**Adjusting share of Ga replaced by Al to reach a target Grüneisen parameter in GaAs (zinc blende)**

At which share of Ga replaced by Al does GaAs (zinc blende) have a Grüneisen parameter of 0.581, to within 0.010? Calculations with PBEsol in VASP are used to answer this. Runs are possible only at the following settings: 0, 25, 50, 75 and 100 %.

At 100 %, the first result is 0.531. Too low at the extreme setting means the remaining settings are all on one side. The next run uses 50 % and returns 0.636.

A straight line through the last two runs reaches the target at about 76 %. The nearest available setting is 75 %, which gives 0.583. Here the result falls within the tolerance around the target 0.581, and the search ends.